### Tuning the mean nearest-neighbour distance of Al5GaP6 (Cm) by varying the strain along [010] under uniaxial stress

Using SevenNet-0 in SevenNet, we searched for the strain along [010] under uniaxial stress at which the mean nearest-neighbour distance of Al5GaP6 (Cm) came to 2.3813 Å, within 0.0005 Å. Runs were possible only at the settings -2.4, -1.6, -0.8 and 0 %, so the calculations were limited to these values.

The first run, at -1.6 %, gave 2.3750 Å. At this point the value was too low. From physics, stretching a crystal usually moves its atoms apart. Following this, -0.8 % was run next and gave 2.3787 Å. A straight line through the last two runs reached the target at about -0.24 %. The nearest available setting was 0 %, which gave 2.3815 Å. This was within the tolerance of the target, so the search ended.